Among 12 crystals of three elements, one with an elastic constant C33 of 115.8 GPa, within 10.0 GPa, was sought by calculating candidates in sequence with SIESTA and PBE+D3(BJ).

I list below the volume per atom of the candidates, as known from earlier calculations.

| candidate | volume per atom (Å³) |
|---|---|
| MgSiN2 (P3m1) | 11.0 |
| Ga2TeSe (P-6m2) | 27.9 |
| Ga2TeSe (P-3m1) | 27.8 |
| Rb3BrCl2 (P-6m2) | 37.4 |
| RbLaCl4 (R-3m) | 31.1 |
| BiSbI6 (R3) | 40.8 |
| LiAgCl2 (R-3m) | 18.8 |
| Mg2BiCl (R3m) | 26.2 |
| SiSnC2 (P6_3mc) | 13.3 |
| ZnCdSe2 (P3m1) | 26.0 |
| Mg2AsCl (R3m) | 26.1 |
| CaPbF4 (R-3m) | 15.8 |

The choice was guided by earlier results for crystals of three elements, in which a larger volume per atom mostly came with a lower elastic constant C33.

1. A first calculation for RbLaCl4 gave 30.0 GPa.
2. To bring the value up, I chose ZnCdSe2, whose volume per atom is smaller at 26.0 Å³. Its result was 102.7 GPa.
3. The value was too low. LiAgCl2 has a smaller volume per atom (18.8 Å³) and gave 67.0 GPa.
4. Contrary to the rule, LiAgCl2 took the value further from the target, which shows that the volume per atom alone does not decide. With the result too low, a smaller volume per atom was called for, and CaPbF4 (15.8 Å³) came next, giving 110.4 GPa.

Its value matches the target of 115.8 GPa within the tolerance, so this is the crystal I was looking for.